For ZrHfNb2O8 (Pmm2), the density is to reach 7.11 g/cm³, within 0.01 g/cm³. The biaxial strain in the (001) plane needed for this is found with MACE-MPA-0 calculations in MACE. Runs are available only at 0, +0.75, +1.5 and +2.25 %.

The first run, at 0 %, gives 7.18 g/cm³. So far the value is too high. It is known that stretching a crystal usually lowers its density. The search therefore moves to +0.75 %, which gives 7.10 g/cm³. That is within the tolerance, so no further run is needed.